The question is at which biaxial strain in the (001) plane the band gap of SnSiO4 (Cmmm) equals 2.25 eV, to within 0.03 eV. It is answered by LDA (VWN) calculations carried out in FLEUR. The geometries are those obtained from an earlier relaxation with PBEsol. Runs are available only at the following settings: -3, -2, -1 and 0 %.

Run 1, at 0 %: 2.06 eV. The initial run, at the outermost available setting, gave a value that is too low. One side of the range is left. −1 % is tried next and yields 2.23 eV. This is within the tolerance, and the search ends.